Calculations with revTPSS in VASP were performed for one candidate at a time, in order to identify among 12 crystals that contain oxygen one whose band gap is 6.092 eV, within 0.200 eV. Before the present calculations, all structures had been relaxed using PBEsol.

The mean atomic mass of each candidate is already known and is listed below.

```
candidate             structure  mean atomic mass (u)
LaRu2BiO6                   R32                 64.60
ZrO2                     Pca2_1                 41.07
Zr2AlTlO6                  Amm2                 50.98
FeSbO3                      R3c                 45.12
KNaNb2O6                     R3                 34.39
LaAlO3         cubic perovskite                 42.78
InCuO                      Cmme                 64.79
SiO2                     P3_221                 20.03
Ba4ZrTiSn2O12            I4/mmm                 55.89
HfSiO4                       P2                 45.10
SiSn2CO8                   Cmmm                 33.79
Al3GaO6                      R3                 24.67
```

For crystals that contain oxygen, earlier results indicate that the band gap is mostly smaller where the mean atomic mass is higher. This was taken into account when the candidates were chosen. A value of 4.002 eV was obtained for the first candidate, ZrO2. A crystal with a lower mean atomic mass was needed after this low value, and Al3GaO6, at 24.67 u, was calculated, giving 4.963 eV. As the value fell short of the target, SiO2, whose mean atomic mass is lower at 20.03 u, was calculated next and gave 6.036 eV. At 6.036 eV, the result for SiO2 meets the target, and the search was concluded after three runs.